At which biaxial strain in the (11-20) plane does the density of TiZnO3 (R-3) come to 5.058 g/cm³, within 0.010 g/cm³? Calculations with MACE-MPA-0 in MACE are used to answer this. Only the following settings can be computed: -2.4, -1.2, 0, +1.2 and +2.4 %.

The first run, at 0 %, gives 4.991 g/cm³. The next run uses -1.2 % and gives 5.062 g/cm³. It was chosen because the value so far is too low and stretching a crystal usually lowers its density. This meets the target within the tolerance. The search ends after two runs.